Finding the biaxial strain in the (0001) plane that gives TaSe2 (CdI2 type) a target mean nearest-neighbour distance

At which biaxial strain in the (0001) plane does the mean nearest-neighbour distance of TaSe2 (CdI2 type) come to 2.580 Å, within 0.001 Å? This was determined from PBE+D3(BJ) calculations in VASP. Runs can only be performed at the following settings: -3, -2, -1 and 0 %.

A first calculation was made at 0 %, giving 2.596 Å. The value so far is too high. Since stretching a crystal usually moves its atoms apart, the next run uses -2 %, which gives 2.585 Å. The linear estimate based on the last two points is about -2.9 %. Since -3 % is the nearest setting that can be used, it was run next and yields 2.580 Å. The target of 2.580 Å is thus met within tolerance, and the search stops here.

The runs are summarized in the following table, in chronological order.

| strain (%) | mean nearest-neighbour distance (Å) |
|---|---|
| 0 | 2.596 |
| -2 | 2.585 |
| -3 | 2.580 |